The aim was to find the share of Te replaced by Se at which the formation energy of IrTe2 (C2/m) reached −0.3429 eV/atom within 0.0010 eV/atom. This was determined from PBEsol calculations in GPAW. The grid of settings comprised 0, 16.7, 66.7, 83.3 and 100 % only.

The first run, at 0 %, gave −0.3156 eV/atom.

Since the result from the extreme setting used first was too high, all remaining candidates lay on one side of it. The run with 66.7 % followed and yielded −0.3403 eV/atom.

The target had not yet been reached, although the last step went the right way, so the next run was made at 83.3 %, with the result −0.3432 eV/atom.

With this result inside the tolerance, the search ended.

Interpolation between the runs placed exactly −0.3429 eV/atom at about 81.6 %.